The aim is to find which of 11 crystals of space group P3m1 has an elastic constant C33 of 189.32 GPa, within 20.00 GPa. The elastic constant C33 is calculated for one candidate at a time with PBE in GPAW. The following values of the mean nearest-neighbour distance come from earlier calculations on the candidates.

\begin{tabular}{lr}
\hline
candidate & mean nearest-neighbour distance (Å) \\
\hline
Si3SnC4 & 1.919 \\
ZnHgSe2 & 2.565 \\
ZnCd2S3 & 2.456 \\
Si3GeC4 & 1.908 \\
LiInS2 & 2.436 \\
Zn2CdTe3 & 2.698 \\
ScGaInN3 & 2.230 \\
Si3PbC4 & 1.925 \\
CdZnS2 & 2.409 \\
ZnCdHgS3 & 2.463 \\
Al2InAs3 & 2.506 \\
\hline
\end{tabular}

The candidates are crystals of space group P3m1. For such crystals of space group P3m1, earlier results link a larger mean nearest-neighbour distance with a lower elastic constant C33 in most cases. The choice relies on this link.

1. For the first candidate, Si3SnC4, the elastic constant C33 comes out as 456.79 GPa.
2. Above target. Next is CdZnS2, chosen for its larger mean nearest-neighbour distance (2.409 Å), with the result 115.09 GPa.
3. On a linear estimate, the target corresponds to a mean nearest-neighbour distance of about 2.303 Å. Among the candidates not yet tried, ScGaInN3 is closest with 2.230 Å. Its result is 379.53 GPa.

The search ends without a match. Judging from the results so far and the rule guiding the search, the wanted crystal should have a mean nearest-neighbour distance between 2.230 Å and 2.409 Å, but none of the remaining candidates falls in that range. The closest result was that of CdZnS2, at 115.09 GPa.